Matching a set bulk modulus for PtAs2 (Pa-3) by varying the share of Pt replaced by Pd

The bulk modulus of PtAs2 (Pa-3) is calculated at several values of share of Pt replaced by Pd with PBEsol in VASP 6.6.1, until it reaches 149.2 GPa to within 1.0 GPa. Results can only be obtained for 0, 25, 50, 75 and 100 %.

At 100 %, the first calculation gives 129.8 GPa. With the first result too low at an end of the range, only one side of the settings was left to try. Setting 50 % came next and yielded 142.1 GPa. A straight line through the last two runs reaches the target at about 21 %. The nearest available setting is 25 %, which gives 149.1 GPa. That is close enough to the target of 149.2 GPa, and the search stops after three runs.